At which thickness of a film with (101) faces does the density of states near the Fermi level of Ti5AlSb2 (I4/mcm) reach 1.23 states/eV per atom, within 0.02 states/eV per atom? vdW-DF-cx calculations in SIESTA are used to find out. Before the property calculations, each structure was relaxed with r2SCAN. Runs are available only at 4.6, 6.9, 9.2 and 11.5 Å.

The search starts at 6.9 Å, where the value is 1.32 states/eV per atom. The result is above the target. To learn the direction, a run at 11.5 Å follows, which gives 1.15 states/eV per atom. Since the runs at 6.9 Å and 11.5 Å bracket the target, 9.2 Å is tried next and gives 1.22 states/eV per atom. This is within the tolerance, and the search ends.